At which pressure does Cd5SeS4 (R3m) attain a lattice parameter a of 4.105 Å, within 0.007 Å? The question was addressed by a series of MACE-MPA-0 calculations in MACE. The runs are restricted to the settings 0, 2, 4 and 6 GPa.

The first run, at 0 GPa, gave 4.243 Å.

Because pressure usually shortens the lattice parameters, a result that is too high indicates on which side the next setting lies. 4 GPa was therefore run, giving 4.144 Å.

A straight line through the last two runs reaches the target at about 5.6 GPa. The nearest available setting, 6 GPa, gave 4.104 Å.

The target of 4.105 Å is thereby met within the tolerance, and the search was stopped.